**Setting the density of states near the Fermi level of MnFeP (P-62m) through the share of P replaced by Sb**

The aim is to find the share of P replaced by Sb at which MnFeP (P-62m) has a density of states near the Fermi level of 0.678 states/eV per atom, to within 0.020 states/eV per atom. Calculations use r2SCAN in GPAW 26.7.0. Calculations can be done at 0, 33.3, 66.7 and 100 % only.

We start at 33.3 %. The result is 0.360 states/eV per atom. The result falls short of the target. With one point the direction is unknown, so we try 66.7 %, which gives 0.536 states/eV per atom. Drawing a straight line through the last two results gives about 94 %. At 100 %, the nearest setting, the result is 0.691 states/eV per atom. This is within the tolerance, so the search ends.